# Matching a wanted maximum atomic spin moment within films with (001) faces

Among 12 films with (001) faces, find one with a maximum atomic spin moment of 1.9 μB (tolerance 0.1 μB). Calculations: vdW-DF-cx in SIESTA 5.4.2, one candidate per run. The structures were relaxed with PBEsol beforehand.

Each candidate's density of states near the Fermi level, from earlier calculations:

| candidate | crystal structure | film | DOS within 0.2 eV of the Fermi level (states/eV per atom) |
|---|---|---|---|
| FeCo2(001) | Cmcm | 8.1 Å | 1.081 |
| Ni2Pt(001) | P2/m | 12.5 Å | 1.678 |
| Co3Cu(001) | – | 8 Å, Cu at the surface | 1.129 |
| AlCo3(001) | – | 8 Å, Al at the surface | 1.210 |
| NiCu(001) | C2/m | 8.5 Å | 1.244 |
| VO2(001) | P4_2/mnm | 5.6 Å | 0.472 |
| Ni5Pd(001) | P2/m | 18.3 Å | 1.722 |
| Nb4CrN5(001) | I4/mmm | 11.0 Å | 0.490 |
| NiPd3(001) | C2/c | 4.4 Å | 1.693 |
| FeCo3(001) | – | 8 Å, Fe at the surface | 1.104 |
| Co(001) | fcc | 12.1 Å | 1.183 |
| MnCo3(001) | – | 8 Å, Mn at the surface | 1.362 |

The choice uses a trend from earlier results for films with (001) faces: where the density of states near the Fermi level is higher, the maximum atomic spin moment is mostly smaller.

Starting with Ni5Pd(001): 0.7 μB. Fell short. Next, Co(001), whose density of states near the Fermi level is lower at 1.183 states/eV per atom, gives 1.8 μB. So this one matches 1.9 μB, and the search ends here.